For BaMnBiP (I4/mmm), the strain along [001] under uniaxial stress is varied until the volume per atom is 26.398 Å³ within 0.030 Å³. Each run is a MACE-MPA-0 calculation in MACE 0.3.16. We can run at -4.5, -3, -1.5 and 0 %, nothing in between.

Run one is at 0 % and gives 27.066 Å³. Current result too high, and stretching a crystal usually gives it more volume, so the search moves to -1.5 %. Result: 26.837 Å³. Drawing a straight line through the last two results puts the target near -4.4 %. Next run at -4.5 %, the nearest available, gives 26.416 Å³. This is within the tolerance, so the search ends.